For Ag4SiGeS6 (P1), the aim is a band gap of 1.80 eV, within 0.01 eV. The question is what strain along [100] under uniaxial stress gets there, and mBJ calculations in VASP answer it. The structures themselves come from an earlier relaxation with r2SCAN. Here the choice is restricted: a run can be set up at -2, -1, 0, +1 and +2 %, but nowhere else.

A first calculation is made at +2 %. It returns 1.61 eV. A shortfall at the very edge of the range tells us where not to look. The search therefore continues on the one remaining side with 0 %, which returns 1.74 eV. The last two points, joined by a straight line, suggest about -0.9 %. Taking the nearest setting, -1 %, the result is 1.80 eV. This lands close enough to the target of 1.80 eV, and the search stops there.